For Ag (fcc), the thickness of a film with (001) faces giving a mean nearest-neighbour distance of 2.8418 Å within 0.0007 Å is sought through PET-OMAD-S calculations in UPET 0.3.1. The accessible settings are limited to 6.1, 10.1, 14.2 and 18.2 Å.

Initially, at 6.1 Å, the value is 2.8367 Å. Here the first setting, taken from one end of the range, gave too low a result. Consequently, the search moves to 10.1 Å, which gives 2.8415 Å. This lies within the tolerance of the target, so the search ends after two runs.